For K (bcc), the share of K replaced by Ba was sought at which the Young's modulus equalled 4.41 GPa to within 0.30 GPa. All runs used PBEsol in VASP. The calculations could be set up at 0, 25, 50, 75 and 100 % and at no other settings.

The starting point was 0 %. The result was 3.52 GPa.

The search started from an end setting, where the value was found to be too low. This left settings on one side only. 25 % followed and yielded 4.26 GPa.

The tolerance was met, and the search ended here.